Screening of crystals that contain oxygen for a target mean nearest-neighbour distance

The question is which of 10 crystals that contain oxygen has a mean nearest-neighbour distance of 2.00 Å, within 0.01 Å. The mean nearest-neighbour distance is calculated for one candidate at a time with LDA in SIESTA.

The mean atomic mass of each candidate is already known and is listed in the following table.

| candidate | structure | mean atomic mass (u) |
|---|---|---|
| BaSrZnWO6 | F-43m | 57.02 |
| SrW2O6 | C2/m | 61.25 |
| TiO2 | P6_3/mmc | 26.62 |
| WClO2 | P4/mmm | 62.82 |
| InBi2BrO4 | P4/mmm | 84.58 |
| MgGeO3 | C2/c | 28.99 |
| BaHfAl2O6 | P4/mmm | 46.58 |
| InCuW2O8 | P2 | 56.17 |
| CuAgBi2O4 | P-6m2 | 81.67 |
| CoO | rock salt | 37.47 |

Within crystals that contain oxygen, those with a higher mean atomic mass have in earlier results mostly shown a larger mean nearest-neighbour distance. The next candidate is chosen with this in mind.

For CuAgBi2O4, the first candidate, the calculation gives 2.03 Å. The value lies above the target. Choosing a lower mean atomic mass, the next candidate is WClO2 at 62.82 u, giving 2.00 Å. This is the crystal that was looked for, and the search stops here.